Among 11 crystals that contain niobium, one with a formation energy of −0.70 eV/atom, within 0.10 eV/atom, was sought. Each candidate was calculated in turn with r2SCAN+rVV10 in the unnamed plane-wave code.

The candidates, with their mean atomic mass as already known:

| candidate | structure | mean atomic mass (u) |
|---|---|---|
| Ti3NbMn4 | C2/m | 57 |
| Sr2HfNbO6 | P4/mmm | 54 |
| NbW2MoS8 | P-6m2 | 68 |
| Nb2WMoSe6S2 | Pm | 84 |
| NbPb2BiO6 | Amm2 | 81 |
| NbW2MoSe8 | P-6m2 | 99 |
| NbW2MoTe8 | P-6m2 | 131 |
| Nb2VNi | Ama2 | 74 |
| HfNbMo2N4 | P3m1 | 65 |
| Sr2NbSnO6 | P4/mmm | 48 |
| NbMoS4 | Cm | 53 |

The choice was guided by earlier results for crystals that contain niobium, in which a higher mean atomic mass mostly went with a higher formation energy.

The search began with NbPb2BiO6, which gave −1.82 eV/atom. The value was below the target. A higher mean atomic mass was needed, and NbW2MoSe8, at 99 u, gave −0.73 eV/atom. This crystal met the target within the tolerance, so the search ended here.